The question here is which strain along [110] under uniaxial stress gives Sr2HfSnO6 (I4/m) a mean nearest-neighbour distance of 2.1888 Å, within 0.0009 Å, and we settled it with SevenNet-l3i5 calculations in SevenNet. The available runs are restricted to -3, -2, -1 and 0 %, and intermediate settings were not computed.

We started at -3 %, which gives 2.1712 Å. The value so far is too low, and since stretching a crystal usually moves its atoms apart, the next run moved to -1 %, which gave 2.1844 Å. A linear estimate from the last two runs points to about -0.3 %. We used 0 %, as near to this as possible, and found 2.1894 Å. The result falls within the tolerance, so no further runs are needed. In total the search took three runs.

All of these runs are collected in the following table in the order in which they were carried out.

```
strain (%)  mean nearest-neighbour distance (Å)
-3                                       2.1712
-1                                       2.1844
0                                        2.1894
```